# Setting the share of Zr replaced by Hf so that ZrO2 (P2_1/c) has the required band gap

Find the share of Zr replaced by Hf that brings the band gap of ZrO2 (P2_1/c) to 3.95 eV within 0.02 eV. Calculations use PBEsol in GPAW. The runs are restricted to 0, 25, 50, 75 and 100 %, and no other settings are available.

Run 1 at 50 %: 3.73 eV.

This is too low, and one run does not show which way to go, so a second run is made at 100 %. It gives 3.95 eV. That is close enough to the target, so we stop here.